Biaxial strain in the (100) plane as a control parameter for the strain normal to the plane of SnSiO4 (Cmmm)

At which biaxial strain in the (100) plane does SnSiO4 (Cmmm) reach a strain normal to the plane of 0.732 %, within 0.070 %? We determine this by PBE calculations with SIESTA 5.4.2. Each run must use one of the settings -1.6, -0.8, +0.8 and +1.6 %. Other settings are not available.

At +0.8 %, the first calculation gives −0.361 %.
Known from physics: a crystal that is stretched in a plane usually gets thinner across it. With the current value too low, the search moves to −0.8 % and obtains 0.356 %.
From a linear estimate through the two most recent runs, the target should lie at about −1.64 %. The next run is at −1.6 %, the nearest available setting, and gives 0.735 %.
That meets the target of 0.732 %: at −1.6 % the result is 0.735 %. The search took three runs.